At what biaxial strain in the (010) plane is the density of WSiGe (Cmcm) equal to 10.583 g/cm³, within 0.030 g/cm³? We settle this with LAK calculations in VASP 6.6.1. In this set of calculations, runs are possible at -1, 0, +1 and +2 % and nowhere in between.

Our first calculation is at 0 %, and it gives 10.938 g/cm³.

So far the result is too high. We know that stretching a crystal usually lowers its density. That points us to +2 %, and this run gives 10.588 g/cm³.

This is within the tolerance, and no further runs are needed.